The aim was a density of 8.61 g/cm³ for BiSb (R3m), within 0.01 g/cm³, by varying the strain along [0001] under uniaxial stress. Calculations used LDA in VASP 6.6.1. Only 0, +1.5, +3 and +4.5 % are available as settings for the runs.

Starting at 0 %, we obtain 8.68 g/cm³. It is known that stretching a crystal usually lowers its density. The result so far was too high, so the next setting was +3 %. This gave 8.55 g/cm³. A straight line through the last two runs points to about +1.6 %. The run at +1.5 %, the nearest setting, gives 8.62 g/cm³. This meets the target within the tolerance. The search required three runs.